### NaLaHf2O6 (I-42m): strain along [001] under uniaxial stress required for a given density

For NaLaHf2O6 (I-42m), the density is to be brought to 7.50 g/cm³, within 0.01 g/cm³, by choice of strain along [001] under uniaxial stress. Each run is a calculation with SevenNet-l3i5 in SevenNet 0.13.0. Only the following settings are available for calculation: -1, 0, +1 and +2 %.

The search begins at 0 %, where the value is 7.56 g/cm³. With the value too high, the next setting is chosen on the side indicated by physics: stretching a crystal usually lowers its density. This gives +1 %, with the result 7.53 g/cm³. A straight line through the last two runs reaches the target at about +2.0 %. The nearest available setting is +2 %, which gives 7.50 g/cm³. This meets the target: at +2 %, the value is 7.50 g/cm³. The search took three runs.